One at a time, 11 crystals that contain gallium are calculated with r2SCAN+D3(BJ) in VASP until one gives a minimum direct gap of 1.414 eV within 0.040 eV. For each candidate, the formation energy from earlier calculations is shown below.

| candidate | structure | formation energy (eV/atom) |
|---|---|---|
| Ga2TeSe | P-3m1 | -0.52 |
| Ga3SbTe4Se2 | Pm | -0.29 |
| GaInTeSe | P-3m1 | -0.47 |
| GaInS2 | P6_3mc | -0.75 |
| Ga2SeS | P-6m2 | -0.74 |
| Ga2InSe3 | Cm | -0.65 |
| Al3GaSb2P2 | P-4m2 | -0.40 |
| GaSe | P6_3mc | -0.68 |
| Ga2In2SeS3 | Cm | -0.73 |
| Ga2InTeSe2 | Cm | -0.56 |
| Ga2In6Te3Se5 | Pm | -0.54 |

Guided by earlier results for crystals that contain gallium, in which a higher formation energy mostly accompanies a smaller minimum direct gap, the search picks candidates accordingly.

First in line is Ga2InSe3, with a minimum direct gap of 1.073 eV.

A lower formation energy is needed, and GaInS2 (-0.75 eV/atom) is calculated next, returning 1.501 eV.

Next comes Ga2In2SeS3, whose formation energy of -0.73 eV/atom is closest to the linear estimate of -0.73 eV/atom. Its result is 1.415 eV.

At 1.415 eV, the value for Ga2In2SeS3 satisfies the target.